Finding the thickness of a film with (110) faces that gives InP (zinc blende) a chosen electron affinity

For InP (zinc blende), I searched for the thickness of a film with (110) faces that gives an electron affinity of 3.980 eV within 0.030 eV, using calculations with PBEsol+D3(BJ) in PySCF. Before these calculations, I had relaxed the crystal structures with PBEsol. My calculations are limited to the settings 4.2, 8.3, 12.5 and 16.6 Å.

I began with a run at 12.5 Å, which gave 4.119 eV. The first result was too high. To see which direction would bring it down, I also calculated at 16.6 Å and got 4.218 eV. Since the value moved away from the target, I turned around and tried 4.2 Å, which gave 3.716 eV. Between 4.2 Å and 12.5 Å the result passes the target, so I ran 8.3 Å next. This gave 3.980 eV. Because this result is within the tolerance of the target, I did not need any further runs.